# Tuning the mean nearest-neighbour distance of Sn2PbS3 (P-3m1) by strain along [1-100] under uniaxial stress

Goal: find the strain along [1-100] under uniaxial stress at which the mean nearest-neighbour distance of Sn2PbS3 (P-3m1) equals 2.9075 Å to within 0.0010 Å. Method: r2SCAN calculations in VASP 6.6.1. Runs can be done at -2.25, -1.5, -0.75 and 0 %, and at no other setting.

The first run, at 0 %, gives 2.9214 Å. The next run uses -0.75 % and gives 2.9144 Å. This choice follows from two facts: the value so far is too high, and stretching a crystal usually moves its atoms apart.

A straight line through the last two runs reaches the target at about -1.49 %. The nearest available setting is -1.5 %, and it gives 2.9078 Å. The result meets the target of 2.9075 Å within the tolerance. The search stops here.